Exercise: tuning the band gap of Zn3HgS4 (Pm) through the biaxial strain in the (010) plane

We want the biaxial strain in the (010) plane at which Zn3HgS4 (Pm) has a band gap of 0.88 eV. A deviation of up to 0.02 eV is acceptable. The calculations use PBEsol in the unnamed plane-wave code. Runs are possible only at the settings 0, +1, +2 and +3 %.

We begin at +3 %. The result is 0.78 eV. A first result below the target at the outermost setting leaves only one direction open. The search therefore turns to +1 % and finds 0.99 eV. The linear estimate is +2.0 %. Of the available settings, +2 % is nearest. It yields 0.89 eV. This lies within the tolerance, so we are done.